The target is a minimum direct gap of 1.37 eV, within 0.05 eV, among 9 crystals of three elements. Calculations with AM05 in VASP were done for one candidate at a time. All structures had first been relaxed with r2SCAN, and these relaxed structures were then used for the calculations. The mean atomic mass was already available for all the candidates and is listed below.

| candidate | structure | mean atomic mass (u) |
|---|---|---|
| Mg4Te3S | Cm | 64.01 |
| SrAg2O2 | I4_1/amd | 67.07 |
| AlIn5P6 | Cm | 65.58 |
| Li3SbS4 | I-43m | 33.85 |
| TlCu7O4 | C2/m | 59.43 |
| GaInO3 | C2/m | 46.51 |
| Ba2HgH6 | I4/mmm | 53.48 |
| GaIn5P6 | P3m1 | 69.14 |
| TaTlS3 | Pnma | 96.30 |

Among crystals of three elements, previous results show that the minimum direct gap is mostly smaller where the mean atomic mass is higher, so the choice was guided by the mean atomic mass.

1. I began with TlCu7O4, which gives 0.62 eV.
2. Since the result is too low, I moved to Li3SbS4, whose mean atomic mass is lower at 33.85 u, and this gives 1.89 eV.
3. A linear estimate based on the last two results suggests a mean atomic mass of about 44.32 u. Of the remaining crystals, GaInO3 (46.51 u) lies nearest to this, and its result is 1.53 eV.
4. The last two results give a linear estimate of about 52.14 u for the mean atomic mass. Among those left, Ba2HgH6 comes nearest at 53.48 u, and its result is 1.35 eV.

This is within the tolerance, so this crystal is the one that was being looked for.